Question: at what pressure does the lattice parameter c of BaSi (Cmcm) reach 4.138 Å, within 0.002 Å? I answered this with r2SCAN calculations in GPAW. Only 0, 0.5, 1 and 1.5 GPa can be run, and nothing in between.

The initial calculation at 0 GPa gives 4.154 Å. Current result: too high. Pressure usually shortens the lattice parameters, so the correction points one way, and 1 GPa is the next run. It gives 4.121 Å. From a linear estimate the target lies at about 0.48 GPa, so next is 0.5 GPa, the closest available. It gives 4.137 Å. That is within the tolerance of the target, so the search stops here after three runs.